**Strain along a shortest lattice vector under uniaxial stress needed for a given mean nearest-neighbour distance in Hg6Si2O7 (single layer)**

Goal: find the strain along a shortest lattice vector under uniaxial stress at which the mean nearest-neighbour distance of Hg6Si2O7 (single layer) reaches 1.829 Å, within 0.001 Å. Calculations with PBE in VASP. Only -2.4, -1.2, 0, +1.2 and +2.4 % are open for calculation.

Starting at 0 %: 1.833 Å. As stretching a crystal usually moves its atoms apart, a value that is too high calls for a step toward −1.2 %. That run gives 1.831 Å.

The last two runs put the target at about −2.4 % on a straight line. The closest setting, −2.4 %, gives 1.829 Å. This is within tolerance of the target, so the search ends.